**Finding the biaxial strain in the (010) plane at which Fe4Co3Ni (Pmm2) reaches a given maximum atomic spin moment**

For Fe4Co3Ni (Pmm2), the biaxial strain in the (010) plane is sought at which the maximum atomic spin moment comes to 2.571 μB within 0.007 μB. The runs use PBE in SIESTA. Structural relaxation preceded these calculations and used PBEsol. Calculations are available only at the following settings: -2, -1, 0, +1 and +2 %.

The run at −2 % comes first and gives 2.354 μB. Because the first setting lay at the limit of the range and the value came out too low, only one side is left to search. The run at 0 % gives 2.567 μB. With this value inside the tolerance, the search is complete after two runs.